Aim: among 15 crystals that contain titanium, find one with a formation energy of -0.5287 eV/atom, within 0.0600 eV/atom. Candidates are calculated one by one with PET-OMAD-S in UPET. Earlier calculations give the following volume per atom for the candidates.

| candidate | volume per atom (Å³) |
|---|---|
| TiNbMo2 (F-43m) | 15.768 |
| HfTiSiGe (Pmmm) | 16.381 |
| TiN (rock salt) | 9.280 |
| Ti2Nb3CN4 (Immm) | 10.157 |
| Hf2TiNb3N6 (P3m1) | 10.598 |
| Hf2TiSi6 (C222) | 15.189 |
| TiAlN2 (P4/mmm) | 8.981 |
| Ti2Nb3Si3 (P6_3/mcm) | 15.364 |
| HfTi2TaN4 (P3m1) | 10.097 |
| TiPt6Si2 (P-62m) | 14.714 |
| BaTiIr6Si4 (P6/mmm) | 16.146 |
| ZrTiNbN3 (Imm2) | 10.564 |
| ZrHfTi2Nb2N6 (C2) | 10.514 |
| TiPd2Ir (Heusler) | 14.721 |
| SrTi2SnS6 (P4/mmm) | 20.754 |

Among crystals that contain titanium, those with a larger volume per atom have mostly had a higher formation energy in earlier results. The choice follows this trend.

Starting with ZrHfTi2Nb2N6, the formation energy comes out as -1.6929 eV/atom. A larger volume per atom should raise the result. Candidate HfTiSiGe (16.381 Å³) gives -0.5293 eV/atom. This crystal meets the target within tolerance, found after two runs. End of search.